Target minimum direct gap in crystals that contain selenium

Goal: a minimum direct gap of 1.24 eV, within 0.09 eV, among 13 crystals that contain selenium. Method mBJ, program VASP, one crystal per run. Crystal structures were relaxed with PBE before these calculations.

Mean atomic mass of each candidate, already known:

| candidate | mean atomic mass (u) |
|---|---|
| CdHg4Se4S (Imm2) | 126.3 |
| Al2Au2TeSe3 (C2) | 101.6 |
| Zn2Cd5HgSe8 (P3m1) | 95.3 |
| ZnHgTeSe (R3m) | 118.1 |
| ZnCd2SeS2 (P3m1) | 72.2 |
| Mg5Te3Se2 (R3m) | 66.2 |
| Mg2Cd3SeS4 (R3m) | 59.3 |
| Zn5Cd2SeS6 (R3m) | 58.8 |
| GaInCu2Se4 (I-4) | 78.4 |
| Tl6SeO6 (R-3) | 107.8 |
| Zr2Pb2Se5S (Amm2) | 102.4 |
| TaNbSe5 (Cm) | 95.5 |
| Zn2TeSe (R3m) | 84.3 |

Previous results for crystals that contain selenium: higher mean atomic mass, mostly smaller minimum direct gap. Used to order the candidates.

Began with TaNbSe5, which gives 0.88 eV.

To bring the result up, Zn2TeSe is calculated next, with a lower mean atomic mass of 84.3 u. It gives 1.81 eV.

Linear estimate: mean atomic mass about 91.2 u. Closest remaining candidate Zn2Cd5HgSe8 (95.3 u): 1.28 eV.

This is the crystal sought. Search closed.